# Finding the number of layers that gives MoSe2 (P6_3/mmc) a chosen electron affinity

The number of layers is adjusted until the electron affinity of MoSe2 (P6_3/mmc) lies within 0.008 eV of 4.170 eV. Each run uses r2SCAN+rVV10 as implemented in VASP. Only the settings 1, 2, 3 and 5 layers are accessible in the calculations.

The first run, at 2 layers, gives 4.024 eV. The value falls short of the target. A second setting, 3 layers, is tried to see how the result responds. It gives 4.107 eV. The target has not yet been reached in this direction. Continuing to 5 layers gives 4.169 eV. This result lies within the tolerance, so the search ends here.